We search 13 films with (110) faces for an ionisation energy of 6.99 eV, allowing 0.20 eV either way. One candidate at a time, the ionisation energy is calculated with HSE06@PBE in GPAW 26.7.0. All calculations start from crystal structures relaxed with LDA. Earlier calculations give us a starting point: the band gap of each candidate, shown in the table below.

| candidate | crystal structure | film | band gap (eV) |
|---|---|---|---|
| CaF2(110) | fluorite | 9.4 Å | 7.6 |
| SrF2(110) | fluorite | 8.0 Å | 7.6 |
| RbBr(110) | CsCl type | 5.6 Å | 4.9 |
| ZnTe(110) | zinc blende | 12.7 Å | 2.6 |
| CdF2(110) | fluorite | 5.6 Å | 5.0 |
| ZrSiO4(110) | I4_1/amd | 7.0 Å | 6.3 |
| In3AsP2(110) | – | 12 Å, As at the surface | 1.6 |
| Mg3Cd2O5(110) | – | 8 Å, Cd at the surface | 2.4 |
| MgCd3O4(110) | – | 14 Å, Mg at the surface | 1.5 |
| SrO(110) | rock salt | 5.4 Å | 2.5 |
| KNa2AgH4(110) | – | 10 Å, Ag at the surface | 2.2 |
| AgGaS2(110) | I-42d | 7.9 Å | 2.9 |
| InP(110) | – | 12 Å, P at the surface | 1.8 |

When choosing among films with (110) faces, it helps that a larger band gap has mostly gone with a higher ionisation energy in earlier results for such crystals. We let this guide the search.

We begin with SrO(110), which gives 4.02 eV. Too low. The next candidate should have a larger band gap, so we pick ZrSiO4(110), with 6.3 eV, and get 9.04 eV. Joining the last two results with a straight line points to a band gap of about 4.7 eV. Among the remaining crystals, RbBr(110) is closest with 4.9 eV. It yields 6.10 eV. From a straight line through the previous two results, the target should sit at a band gap near 5.3 eV. The best match left is CdF2(110), whose band gap is 5.0 eV, and it gives 8.74 eV. So the search ends without a match. Going by the results so far and the rule that guided the search, the crystal we want should have a band gap between 4.9 eV and 5.0 eV, but none of the untried candidates falls in that range. The closest result was that of RbBr(110), at 6.10 eV.